**Picking a crystal from crystals of three elements by its formation energy**

The question is which of 12 crystals of three elements has a formation energy of -1.63 eV/atom, within 0.06 eV/atom. I calculated candidates one at a time using PBEsol in VASP. The table below gives the mean nearest-neighbour distance of each candidate, taken from earlier calculations.

```
candidate  structure  mean nearest-neighbour distance (Å)
AlCu4Si        P-6m2                                2.414
Al2RhMo       P4/mmm                                2.635
Zn3Cd2S5         R3m                                2.358
Hf5Pt3Si8         Pm                                2.517
LuTiN2        P4/mmm                                2.223
FeNi3B4           Pm                                1.942
CrCoBr4         Cmmm                                2.516
Li2MnO2        P-3m1                                1.997
Zn3Pt3Sn2         Pm                                2.625
Zr4HF3         I-42m                                2.028
ZnAl6Hg       P4/mmm                                2.823
Fe2AsO5     I4_1/amd                                1.835
```

In earlier results for crystals of three elements, the formation energy is mostly higher when the mean nearest-neighbour distance is larger. This trend guides the choice. For CrCoBr4, the first one I calculated, the formation energy is -0.56 eV/atom. Too high. I moved to Li2MnO2, whose mean nearest-neighbour distance is smaller at 1.997 Å, and got -1.62 eV/atom. This crystal is the match, and the search is finished after two runs.